At which strain along [001] under uniaxial stress does the mean nearest-neighbour distance of Cs2SrV4O12 (P4/mmm) come to 1.9213 Å? We accept results within 0.0004 Å. The calculations use MACE-MPA-0+D3(BJ) in MACE. The runs are limited to -3, -1.5, 0, +1.5 and +3 %.

At -1.5 %, the first run gives 1.9189 Å. It is known that stretching a crystal usually moves its atoms apart. The current value is too low, so the next setting was 0 %. This run gave 1.9210 Å. So the target of 1.9213 Å is met within the tolerance. It took two runs.